It is to be determined at which strain along [100] under uniaxial stress a minimum direct gap of 0.37 eV ± 0.01 eV is obtained for ZnBe3SeO3 (Pm). PBEsol calculations are run in VASP for this. No settings other than -1.5, -0.75, 0, +0.75 and +1.5 % are accessible for the runs.

The first run is made at 0 %, and 0.32 eV is obtained. The value is too low. Since the direction is not yet known, -0.75 % is tried next, and 0.37 eV is obtained. This result is accepted, as it falls within the tolerance of the target. The search required two runs.